I looked for the biaxial strain in the (001) plane at which the band gap of In4AsP3 (Cm) reaches 0.792 eV, within 0.010 eV, by calculating it with HSE06@PBE in GPAW 26.7.0. The crystal structures had been relaxed with r2SCAN before these calculations. Only 0, +0.5, +1 and +1.5 % can be used as settings.

I started at +0.5 %, which gives 0.956 eV.

Because the result is too high and a single point gives no direction, the next run was at +1.5 %. It yields 0.796 eV.

The value is within the tolerance, so the search was complete after two runs.